This brief records a search among 11 crystals of space group P-6m2 for a density of 7.23 g/cm³ (tolerance 0.20 g/cm³). Each candidate is calculated in turn with GPAW at the PBEsol level. The table below gives the known mean atomic mass for every candidate.

\begin{tabular}{lr}
\hline
candidate & mean atomic mass (u) \\
\hline
Zr2HfNbN4 & 63.73 \\
SnSbF & 86.49 \\
TiGeO4 & 30.75 \\
KCdHCO3 & 30.36 \\
Zr3NbN4 & 52.83 \\
Sc2BeP2Se & 39.97 \\
BaLu2Ti & 133.78 \\
Cu3Sn & 77.34 \\
Mn2SeS & 55.23 \\
ZnIn2SiO6 & 41.91 \\
AlCu12Sn3 & 71.60 \\
\hline
\end{tabular}

For crystals of space group P-6m2, previous results indicate that the density is mostly higher where the mean atomic mass is higher. The choice of candidates is guided accordingly.

The first result, for TiGeO4, is 2.23 g/cm³. The result is too low, so a crystal with a higher mean atomic mass is taken next: SnSbF, with a mean atomic mass of 86.49 u. It gives 7.17 g/cm³. This is the crystal that was sought, and the search ends here.